The question was what biaxial strain in the (010) plane brings the density of LiAgS (Cmcm) to 4.697 g/cm³, give or take 0.010 g/cm³. I searched for the answer with LDA in Quantum ESPRESSO. Of all the settings, only -2, -1, 0, +1 and +2 % are open to me for runs.

At 0 %, the first result was 4.751 g/cm³. The last result was too high, and since stretching a crystal usually lowers its density, +1 % was the sensible next setting. That run gave 4.694 g/cm³. This meets the target of 4.697 g/cm³ within the tolerance, and I ended the search after two runs.